The goal is a phonon-limited electron mobility at 300 K in the strained plane of 76.3 cm²/(V s) for Na2S (antifluorite), within 1.0 cm²/(V s). We change the biaxial strain in the (110) plane and calculate the phonon-limited electron mobility at 300 K in the strained plane with PBEsol, using Quantum ESPRESSO. For the mobility, the bands were fitted to HSE06 in VASP, and the electron–phonon couplings come from a GGA in Quantum ESPRESSO. Pick the setting from this list: -3, -1.5, 0, +1.5 and +3 %. Other values cannot be run.

At -1.5 %, the first run gives 90.3 cm²/(V s).

Too high. With only one run, the direction is unknown. So we try -3 % next and get 95.8 cm²/(V s).

A straight line through the last two runs reaches the target at about +2.3 %. The nearest available setting is +3 %. It gives 74.5 cm²/(V s).

Between -1.5 % and +3 % the target must be crossed. So the next run is at +1.5 %. This gives 79.4 cm²/(V s).

The target 76.3 cm²/(V s) lies between the results for +1.5 % and +3 %. These two settings are neighbours. Neither result is within the tolerance. The closest is +3 %, with 74.5 cm²/(V s). A straight line between the two results reaches the target at about +2.4 %.